### Electron affinity of PbF2 (Pnma) as a function of thickness of a film with (001) faces

At what thickness of a film with (001) faces does the electron affinity of PbF2 (Pnma) come to 2.015 eV, to within 0.020 eV? I looked for it with RPBE, run in GPAW 26.7.0. Before these calculations, the structures were relaxed with PBE. I can only run it at 3.9, 7.8, 11.7 and 15.7 Å.

The first run, at 11.7 Å, gives 1.962 eV.

That lies below the target. A second run at 7.8 Å was needed to find the direction. It gives 2.020 eV.

That result meets the target within the tolerance. No further runs are needed.